## Setting the mean nearest-neighbour distance of CO2 (P6_222) by adjusting the pressure

I ask at which pressure the mean nearest-neighbour distance of CO2 (P6_222) reaches 1.3721 Å, within 0.0008 Å, and answer this with r2SCAN calculations in the unnamed plane-wave code. Only the settings 0, 3, 6, 9 and 12 GPa could be computed, so the answer has to be chosen from among them.

At 0 GPa, the first calculation yields 1.3841 Å. At this point my result was too high. It is known that pressure usually brings the atoms closer together, so the next setting I chose was 6 GPa, and it yielded 1.3756 Å. The last two runs, joined by a straight line, put the target at roughly 8.5 GPa. At 9 GPa, the nearest available setting, I find 1.3717 Å. This matches the target of 1.3721 Å within the tolerance, so I stopped the search after three runs.

The following table collects these runs in the order I made them.

| pressure (GPa) | mean nearest-neighbour distance (Å) |
|---|---|
| 0 | 1.3841 |
| 6 | 1.3756 |
| 9 | 1.3717 |